Selection from crystals that contain cadmium on the basis of band gap

Among 15 crystals that contain cadmium, the one with a band gap of 0.4 eV, within 0.1 eV, was sought. The band gap was calculated for one candidate at a time at the r2SCAN+D4 level with VASP. The structures used here were obtained from a preceding relaxation with r2SCAN. The candidates are listed below together with their known mean atomic mass.

| candidate | structure | mean atomic mass (u) |
|---|---|---|
| Cd3HgAs8 | C222 | 94.8 |
| MgZnCd2O4 | Amm2 | 47.3 |
| Cd3Hg2Te4Se | I-4m2 | 132.8 |
| CdP2 | Pna2_1 | 58.1 |
| CdS | rock salt | 72.2 |
| CaCdAu2 | Heusler | 136.6 |
| MgCdS2 | R3m | 50.2 |
| Zn3Cd3Te4S2 | Pm | 92.3 |
| Cd2TeSe | P4/nmm | 107.8 |
| AlCdAsSe | R3m | 73.3 |
| MgZnCd2Se4 | Amm2 | 78.8 |
| ZnCd5O6 | P-3m1 | 60.3 |
| ZnCd3Se4 | P2_1 | 89.8 |
| Cd3TeSe2 | P6_3mc | 103.8 |
| MgCd2HgS4 | I-42m | 72.2 |

Candidates were selected with the help of earlier results for crystals that contain cadmium, which show that a higher mean atomic mass mostly coincides with a smaller band gap.

The first candidate was Zn3Cd3Te4S2, for which a band gap of 0.6 eV was obtained. As the value was too high, Cd3TeSe2 was taken next because of its higher mean atomic mass of 103.8 u. A value of 0.6 eV was obtained. Since the value exceeded the target, Cd3Hg2Te4Se, with a higher mean atomic mass of 132.8 u, was calculated next, yielding 0.3 eV. This crystal is therefore the one that was sought, and the search was ended.